At which pressure would the density of CoNi6Pd (R-3m) come to 10.13 g/cm³, within 0.04 g/cm³? This was determined by PBEsol calculations in VASP. Runs were possible only at the following settings: 0, 5, 10 and 20 GPa.

The first run, at 0 GPa, gave 9.70 g/cm³. The current value was too low, and pressure raises the density. Accordingly, 5 GPa was chosen as the next setting. Its run gave 9.92 g/cm³.

Following a straight line through the last two points, the target was expected at about 9.8 GPa. The next run, at 10 GPa, gave 10.12 g/cm³. The result lay close enough to the target of 10.13 g/cm³, so the search stopped here.

For reference, the runs described above are listed below in the order in which they were made.

\begin{tabular}{lr}
\hline
pressure (GPa) & density (g/cm³) \\
\hline
0 & 9.70 \\
5 & 9.92 \\
10 & 10.12 \\
\hline
\end{tabular}